### A search for a target volume per atom of MnNi6Pt (Fm-3m) by adjusting the share of Ni replaced by Co

For MnNi6Pt (Fm-3m), the share of Ni replaced by Co is varied until the volume per atom reaches 11.273 Å³ within 0.003 Å³, with each run calculated by PBEsol in VASP. The choice is limited to 0, 33.3, 66.7, 83.3 and 100 %, because runs were possible only at these settings.

The first run, at 66.7 %, gives 11.265 Å³.

Too low so far, and with only one run the direction is not known. A second run at 83.3 % gives 11.244 Å³.

The value moved further from the target, so 0 %, on the opposite side, is tried next and gives 11.305 Å³.

A linear estimate based on the last two runs points to about 44 %. We therefore run at 33.3 %, the closest available setting, and obtain 11.279 Å³.

The neighbouring settings 33.3 % and 66.7 % gave results on either side of 11.273 Å³, but neither came within the tolerance. The closer of the two was 33.3 %, with 11.279 Å³. A straight line between the two results reaches 11.273 Å³ at about 48 %.